Which value of the biaxial strain in the (001) plane gives TiTaO4 (I-4m2) the wanted mean nearest-neighbour distance

We sought the biaxial strain in the (001) plane at which the mean nearest-neighbour distance of TiTaO4 (I-4m2) reaches 1.9884 Å, within 0.0005 Å. The mean nearest-neighbour distance was calculated with r2SCAN in VASP. Only -0.8, 0, +0.8 and +1.6 % are available as settings for the runs.

We started at 0 %. This gives 1.9921 Å. The current result is too high. Because stretching a crystal usually moves its atoms apart, the search moved to -0.8 %, which gave 1.9881 Å. The target was 1.9884 Å, and this result is within the tolerance. The search ended after two runs.